Search over the biaxial strain in its plane for a target electron affinity of PbSeO3 (single layer)

The aim of this part was to find the biaxial strain in its plane at which the electron affinity of PbSeO3 (single layer) reached 2.16 eV, within 0.01 eV. To answer this, calculations were run with PBEsol in the unnamed code. Because runs were possible at -1.5, 0, +1.5 and +3 % only, the search was restricted to this set of settings.

The first setting tried was +1.5 %, and the result was 2.34 eV. The value was above the target. Since one run could not show the direction, a second run was made at +3 %, which gave 2.44 eV. From a straight line through the two most recent runs, the target lay at about -1.2 %. The next run was made at -1.5 %, the nearest available setting, and gave 2.17 eV. This result was close enough to the target of 2.16 eV, and the search was stopped after three runs.